### Films that contain bismuth and their work functions: finding the one we needed

The search ran over 8 films that contain bismuth, looking for a work function of 4.36 eV within 0.02 eV. Candidates were calculated one after another with PBEsol in VASP 6.6.1.

Earlier calculations had already given us the mean nearest-neighbour distance of all the candidates. They are listed here.

| candidate | crystal structure | film | mean nearest-neighbour distance (Å) |
|---|---|---|---|
| AuPdSn6Bi2(001) | P2 | 11.7 Å | 2.80 |
| Ga2Pb3Bi5(110) | – | 12 Å, Ga at the surface | 3.27 |
| Au3Bi(100) | Pmmn | 4.6 Å | 2.78 |
| La2BiSb(11-20) | R-3m | 9.2 Å | 3.15 |
| PdBi(11-20) | NiAs type | 10.7 Å | 2.76 |
| Cu2SnBi(10-10) | – | 7 Å, Bi at the surface | 2.55 |
| In2BiSb(010) | P2_1/m | 7.2 Å | 3.11 |
| GeBiTe2(110) | P2/m | 6.2 Å | 2.78 |

Among films that contain bismuth, earlier results showed a larger mean nearest-neighbour distance mostly going with a smaller work function, and that guided which candidate we picked.

We started with GeBiTe2(110), which gave 4.33 eV.

With the result below the target, we chose PdBi(11-20), which had a smaller mean nearest-neighbour distance at 2.76 Å, and got 4.36 eV.

That matched 4.36 eV, which made this the crystal we had been after.